# LuGaAsP (Pmm2): reaching a target maximum zone-centre phonon frequency without LO shift by varying the biaxial strain in the (010) plane

Our aim is a maximum zone-centre phonon frequency without LO shift of 317.44 cm⁻¹ for LuGaAsP (Pmm2), within 0.50 cm⁻¹, by choosing the biaxial strain in the (010) plane. We find the right setting through PBEsol calculations done with VASP 6.6.1. Keep in mind that runs are possible at -1.6, -0.8, 0, +0.8 and +1.6 % and at no other settings.

We begin at 0 %, which gives 312.68 cm⁻¹. That lies below the target. To see which direction helps, we add a run at -0.8 %, and obtain 314.98 cm⁻¹. If we draw a straight line through the last two results, it meets the target near -1.66 %. We therefore run at -1.6 %, the closest available setting, and obtain 317.10 cm⁻¹. With this, the target of 317.44 cm⁻¹ is met within the tolerance, and we stop.

Let us collect the runs from this section in one table, keeping the order in which they were done.

```
strain (%)  max. phonon at Γ, no LO shift (cm⁻¹)
0                                         312.68
-0.8                                      314.98
-1.6                                      317.10
```